Locating the strain along [111] under uniaxial stress that yields a desired transverse strain for FeCo (CsCl type)

This section locates the strain along [111] under uniaxial stress at which the calculated transverse strain of FeCo (CsCl type) equals -0.213 %, within 0.040 %. All runs use PET-OMat-S in UPET. No setting other than -2, -1, +1 and +2 % can be sampled.

Starting from -2 %, the calculation gives 0.443 %.

The value obtained so far is too high. It is known that a crystal that is stretched in one direction usually shrinks across it, so the search moves to +1 % and obtains -0.227 %. This value falls inside the tolerance, which concludes the search.